### Searching crystals that contain vanadium for a wanted density

Using UPET 0.3.1 with PET-OMat-S, we calculate the density of 17 crystals that contain vanadium one at a time until one comes within 0.3 g/cm³ of 7.2 g/cm³. The mean atomic mass is already known for each candidate and is listed below.

```
candidate  structure  mean atomic mass (u)
Hf2TiVN4      I4/mmm                 63.98
VO2         I4_1/amd                 27.65
ZrHf2VO8        Cmmm                 52.26
Li2VBiS6         R-3                 46.62
V2Si3CN4        R-3m                 25.42
V4C3N          Pm-3m                 31.73
Zr2HfVO8        Pmm2                 44.99
ZrV4N5          R-3m                 36.50
HfVH4           R-3m                 38.91
V4Ge5Sn         Imm2                 68.56
HfV2C3          Immm                 52.73
V2MnCuS7          C2                 40.44
Hf5VC4         P-3m1                 99.14
HfVW2Si4          Pm                 88.68
Sr3VMnO8         R3m                 38.21
TiV3W8         P-4m2                139.28
V2InC       P6_3/mmc                 57.18
```

Among crystals that contain vanadium, earlier results indicate that the mean atomic mass and the density tend to rise together. This is used to guide the choice.

1. First up is HfVW2Si4, which gives 10.0 g/cm³.
2. With the result above the target, we try V2InC, whose mean atomic mass of 57.18 u is lower. Its result is 7.0 g/cm³.

This crystal fits the target of 7.2 g/cm³, which ends the search.